### Identifying a candidate with the required band gap among crystals that contain aluminium

Using VASP with mBJ, the band gap is calculated for candidates from 8 crystals that contain aluminium, one at a time, until one reaches 0.531 eV within 0.100 eV. The geometries used here are not relaxed with the same method as the properties. They come from an earlier relaxation with PBEsol.

The search is guided by the mean atomic mass, which is already known for all candidates:

```
candidate    structure  mean atomic mass (u)
Al2SiSnO6           R3                 29.68
AlGa2InSb4          Cm                 96.04
GaAlP2              Cm                 39.66
Y2ScAlIn4N8       P3m1                 51.32
InAlN2            P3m1                 42.45
AlGa4Sb5           I-4                 91.47
YScAl2N4            Pm                 30.48
LuScAl2O6         Imm2                 36.99
```

Among crystals that contain aluminium, a higher mean atomic mass has mostly gone with a smaller band gap in earlier results. This trend is used to choose which candidate to try.

First to be calculated is LuScAl2O6, with a band gap of 5.080 eV. The result lies above the target. The next choice, AlGa2InSb4, has a higher mean atomic mass of 96.04 u and gives 0.595 eV. That matches the target of 0.531 eV to within tolerance, so this crystal is the one sought, found after two runs.